Which of 16 crystals that contain lead has a Debye temperature of 114 K, within 10 K? To find out, the Debye temperature is calculated with PBEsol in VASP for one candidate at a time. We begin from the mean nearest-neighbour distance of the candidates, taken from earlier calculations and given in the table that follows.

| candidate | structure | mean nearest-neighbour distance (Å) |
|---|---|---|
| SrPb | Cmcm | 3.2617 |
| SnPb2Se2S | Immm | 2.9537 |
| MgPb2Se3 | P-3m1 | 2.9071 |
| GePbO4 | Cmmm | 1.9480 |
| Pb3SeS2 | I4/mmm | 2.9464 |
| Mg3PbSe4 | P-43m | 2.6321 |
| PbSbS2Br | C2/m | 2.7192 |
| Mg8Ge3Pb | Pm-3m | 2.7916 |
| CdPbF4 | P4/mmm | 2.3987 |
| SnPb2SeS2 | I4/mmm | 2.9213 |
| TaPbNO2 | P4/mmm | 2.1796 |
| Ti2SnPbO6 | P4mm | 1.9681 |
| AgPb3 | Cu3Au type | 3.3483 |
| CdPbTeSe | R3m | 2.9471 |
| HfTiPb2O6 | R3m | 2.0613 |
| SrMo2PbO8 | I-4 | 1.9116 |

For crystals that contain lead, earlier results indicate that the Debye temperature is mostly lower where the mean nearest-neighbour distance is larger. The choice of candidates follows this trend.

1. We begin with SnPb2Se2S, whose Debye temperature comes out at 227 K.
2. The result lies above the target, and we therefore turn to a crystal with a larger mean nearest-neighbour distance: AgPb3, whose mean nearest-neighbour distance is 3.3483 Å. It gives 114 K.

This value lies within the tolerance of the target, so this crystal is the one we were looking for.